BN (zinc blende): finding the strain along [110] under uniaxial stress for a given uniaxial stress

For BN (zinc blende), which strain along [110] under uniaxial stress gives a uniaxial stress of 10.2 GPa, within 2.0 GPa? Each run is a PBE calculation in the unnamed plane-wave code. The calculations can be done at -2.4, -1.2, +1.2 and +2.4 % and at no other setting.

The search begins at −2.4 %, with a result of −22.7 GPa. Because more stretching needs more tensile stress and the current value is too low, the next setting to try is +1.2 %. This yields 10.1 GPa. The tolerance is met. The search stops here.